Which pressure gives NaLiBrCl (R3m) the required maximum zone-centre phonon frequency without LO shift

We search for the pressure that brings the maximum zone-centre phonon frequency without LO shift of NaLiBrCl (R3m) to 301.94 cm⁻¹ within 0.90 cm⁻¹, using PBE in VASP. The setup permits calculations at 0, 0.5, 1 and 1.5 GPa and at no other settings.

A first calculation at 0 GPa returns 288.99 cm⁻¹.

Because the first run sits at an end of the range and falls short, the search continues on the one remaining side. Setting 1 GPa follows and yields 299.26 cm⁻¹.

The direction is right and the step too small. A run further on, at 1.5 GPa, yields 303.79 cm⁻¹.

This search ends without a qualifying setting. The neighbouring settings 1 GPa and 1.5 GPa bracket the target of 301.94 cm⁻¹, and neither falls within the tolerance. The closest result belongs to 1.5 GPa, at 303.79 cm⁻¹. Linear interpolation between the two results gives about 1.30 GPa for the target.

For reference, the table lists each run described above in order of execution.

| pressure (GPa) | max. phonon at Γ, no LO shift (cm⁻¹) |
|---|---|
| 0 | 288.99 |
| 1 | 299.26 |
| 1.5 | 303.79 |